## The biaxial strain in the (0001) plane at which InCuSe2 (P3m1) reaches the volume per atom I was after

Using PBEsol in VASP 6.6.1, I looked for the biaxial strain in the (0001) plane at which the volume per atom of InCuSe2 (P3m1) equals 23.76 Å³ to within 0.05 Å³. The settings available to me were limited to -1, 0, +1 and +2 %.

The first calculation, at +1 %, comes out at 24.42 Å³.

So far the value was too high. It is well established that stretching a crystal usually gives it more volume, so the next setting to try was 0 %, and it gave 24.09 Å³.

Fitting a straight line to the last two runs points to about -1.0 %. The nearest setting, -1 %, gives 23.77 Å³.

This is within the tolerance, so the search is over.